## Shear strain between [010] and [100] required for a target mean nearest-neighbour distance in CoNiCu (Imm2)

For CoNiCu (Imm2), the shear strain between [010] and [100] giving a mean nearest-neighbour distance of 2.4470 Å, within 0.0008 Å, is located through PBEsol calculations in VASP. Only the following settings are available for runs: 0, +1.2, +2.4 and +3.6 %.

Starting at +3.6 % gives 2.4334 Å.

The opening run at the end of the available range fell short of the target. With one side excluded, +2.4 % is tried next. It gives 2.4404 Å.

The last two runs, joined by a straight line, meet the target at roughly +1.3 %. The next run is at +1.2 %: 2.4475 Å.

The target is met within the tolerance, which ends the search.